This section searches for the thickness of a film with (110) faces that brings the work function of RuSi (CsCl type) to 4.894 eV, to within 0.006 eV, using PBEsol calculations in VASP. Only the settings 4.1, 6.2, 8.2 and 10.3 Å are available for runs.

Starting at 8.2 Å, the calculation gives 4.989 eV. The value is above the target, and a single run does not show which way to go. A second run at 6.2 Å gives 4.963 eV.

That step was in the right direction but too small, and the next run is at 4.1 Å. It yields 4.890 eV. The target of 4.894 eV is met at 4.1 Å, with a value of 4.890 eV, after three runs.